Among 8 crystals with the zinc-blende structure, we seek one whose Fermi velocity is 7.1 ×10⁵ m/s, to within 0.2 ×10⁵ m/s. Runs in VASP with r2SCAN give the Fermi velocity candidate by candidate. Structure relaxation precedes these calculations and uses PBEsol. The table gives the known mean atomic mass of each candidate.

| candidate | mean atomic mass (u) |
|---|---|
| NiAs | 66.8 |
| NbP | 61.9 |
| MoN | 55.0 |
| MnSi | 41.5 |
| LuSe | 127.0 |
| IrSi | 110.2 |
| NiGe | 65.7 |
| FeN | 34.9 |

Earlier results for crystals with the zinc-blende structure show a trend: the mean atomic masses and Fermi velocities mostly rise together. This trend steers the choice of the next candidate. The search begins with FeN, whose Fermi velocity is 4.1 ×10⁵ m/s. Since the value is too low, we choose NiAs, whose mean atomic mass is higher at 66.8 u. Its result is 7.0 ×10⁵ m/s. That is within the tolerance, so this crystal is the one sought. The search stops here.